We look for the pressure that brings the change in volume per atom of LiAl (Fd-3m) to -21.8 % within 0.7 %, calculating with r2SCAN in the unnamed code. Within this protocol, a run can be made at each of 5, 10, 15 and 20 GPa, and at no setting outside this list.

The first run, at 15 GPa, gives -18.2 %. Since the result is too high and the direction of change is not yet known, a second setting, 20 GPa, is tested. It gives -21.9 %. With this the target of -21.8 % is met within the tolerance, and the search is complete. For reference, interpolating between the runs gives about 19.86 GPa as the setting for exactly -21.8 %.